Which of 12 crystals that contain hafnium reaches a band gap of 2.493 eV? A deviation of up to 0.200 eV is accepted. The candidates are calculated one after the other, using LDA in VASP 6.6.1. The calculations used structures relaxed earlier with r2SCAN.

Known mean atomic masses of the candidates:

<table>
<tr><th>candidate</th><th>mean atomic mass (u)</th></tr>
<tr><td>HfFe3 (R-3m)</td><td>87</td></tr>
<tr><td>ZrHfSi2O8 (Imm2)</td><td>38</td></tr>
<tr><td>HfSiO4 (I4_1/amd)</td><td>45</td></tr>
<tr><td>Hf4TiC5 (Immm)</td><td>82</td></tr>
<tr><td>HfMo3N4 (I4/mmm)</td><td>65</td></tr>
<tr><td>Y2HfO5 (Cmcm)</td><td>55</td></tr>
<tr><td>HfSnO4 (Cm)</td><td>60</td></tr>
<tr><td>Hf6CN5 (C2/m)</td><td>96</td></tr>
<tr><td>HfZn2SiO6 (R3)</td><td>43</td></tr>
<tr><td>BaZrHfSnO6 (I-4)</td><td>62</td></tr>
<tr><td>HfTi3Si3Ge (Pm)</td><td>60</td></tr>
<tr><td>Sr2HfGeO6 (Fm-3m)</td><td>52</td></tr>
</table>

Among crystals that contain hafnium, a higher mean atomic mass mostly goes with a smaller band gap. Earlier results show this. The search uses it as a guide.

Run 1: HfSiO4. Result: 5.274 eV.

Since the value is too high, BaZrHfSnO6 follows. Its mean atomic mass of 62 u is higher. The calculation gives 2.664 eV.

The condition is fulfilled by this crystal. No further candidates are examined.